**Identifying one of the crystals that contain carbon with a specified transverse speed of sound**

Among 13 crystals that contain carbon, a crystal with a transverse speed of sound of 4.40 km/s is sought, within a tolerance of 0.20 km/s. Each candidate is calculated in turn, with PET-MAD-S 1.6 in UPET. As a guide, the mean atomic mass of each candidate is tabulated below.

| candidate | structure | mean atomic mass (u) |
|---|---|---|
| W2MoC3 | R32 | 83.3 |
| Ta2NbCN2 | P-6m2 | 82.5 |
| Ta2Nb2CN3 | Cmmm | 75.2 |
| TiTa3C3 | R3m | 89.5 |
| AlWC2 | P3m1 | 58.7 |
| Ti4NbRuC3N3 | Pm | 38.6 |
| Si5C7 | Pm | 18.7 |
| NbVRuC | P-6m2 | 64.2 |
| Si5C7 | P1 | 18.7 |
| TiTa2CN2 | P-6m2 | 75.0 |
| Ta4CN | P31m | 125.0 |
| Ge4Sn7C3 | R3m | 82.7 |
| ScAuC | P6_3mc | 84.6 |

Previous results for crystals that contain carbon point to an opposing tendency, namely that a higher mean atomic mass mostly accompanies a lower transverse speed of sound. This informs the choice. The search began with AlWC2. Its transverse speed of sound came out as 2.41 km/s. As the value is too low, the search moved to a lower mean atomic mass, choosing Si5C7 (P1) (18.7 u). The calculation gave 6.66 km/s. The straight line through the two latest results met the target at a mean atomic mass of about 40.0 u, and Ti4NbRuC3N3, at 38.6 u, was the nearest candidate left. It gave 4.72 km/s. After three runs, no crystal meeting the condition has been found. The results and the search rule together place the mean atomic mass of the wanted crystal between 38.6 u and 58.7 u, a range that no remaining candidate occupies. Nearest to the target of 4.40 km/s was Ti4NbRuC3N3, with 4.72 km/s.